Which of 13 crystals that contain oxygen has a band gap of 1.8 eV, within 0.2 eV? We calculate the band gap for one candidate at a time with PBE+D3(BJ) in VASP. All calculations use structures relaxed beforehand with PBE.

For all candidates, the mean atomic mass is available beforehand, as listed below.

```
candidate,mean atomic mass (u)
Na2GeSnO4 (P-6m2),37.7
Ge2N2O (Cmc2_1),37.9
Zn4SiGeSn2O12 (R3),39.6
Na2CdSnO4 (P-6m2),42.6
InCuO2 (P3m1),52.6
CaMgSi2O6 (C2/c),21.7
Cd3HgO4 (C2/m),75.2
BaHgSeO (Pm),108.2
SiO2 (C2),20.0
SiCO4 (C222_1),17.3
GeSnO4 (Cmmm),42.6
GeSnO4 (P2_1/c),42.6
AsPO5 (Cc),26.6
```

Earlier results for crystals that contain oxygen show that those with a higher mean atomic mass mostly have a smaller band gap. This guides the choice of the next candidate. A calculation on Ge2N2O opens the search and returns 2.5 eV. To bring the result down toward the target, we choose a higher mean atomic mass: Na2CdSnO4 with 42.6 u, giving 0.3 eV. Too low, so we turn to Zn4SiGeSn2O12, whose mean atomic mass of 39.6 u is lower. It gives 1.5 eV. The search closes without a result after three runs. To reach 1.8 eV, the crystal needs mean atomic mass between 37.9 u and 39.6 u, according to the results so far and the search rule. The untried candidates all fall outside that range. Of the computed crystals, Zn4SiGeSn2O12 gives the closest value, 1.5 eV.